**Ba3PbO (Pm-3m): biaxial strain in the (001) plane required for a given mean nearest-neighbour distance**

For Ba3PbO (Pm-3m), the biaxial strain in the (001) plane giving a mean nearest-neighbour distance of 2.893 Å, to within 0.002 Å, was sought through a series of calculations with PBEsol in GPAW 26.7.0. Calculations could be carried out only at -2.4, -1.6, -0.8 and 0 %.

A first calculation at 0 % yielded 2.944 Å.

The value so far was too high. Since stretching a crystal usually moves its atoms apart, the next run used -0.8 %, which gave 2.927 Å.

The straight line through the two most recent results crossed the target near -2.40 %. At -2.4 %, the nearest available setting, the result was 2.894 Å.

The result lay within the tolerance around the target of 2.893 Å, so no further run was made.

The runs described above are listed below in the order in which they were made.

```
strain (%)  mean nearest-neighbour distance (Å)
0                                         2.944
-0.8                                      2.927
-2.4                                      2.894
```